# Finding the strain along [0001] under uniaxial stress that gives GePb2C (R3m) a chosen transverse strain

Using PBEsol in VASP 6.6.1, we search for the strain along [0001] under uniaxial stress at which the transverse strain of GePb2C (R3m) comes to 0.25 %, allowing a deviation of 0.05 %. The setting must come from the list -1.5, -0.75, +0.75 and +1.5 %, as these are the only values at which a run is possible.

The first run, at −1.5 %, gives 0.46 %.

The value so far is too high. Since a crystal that is stretched in one direction usually shrinks across it, the next run moves to −0.75 %, which gives 0.23 %.

Here the result reaches the target of 0.25 % within the tolerance, and the search ends.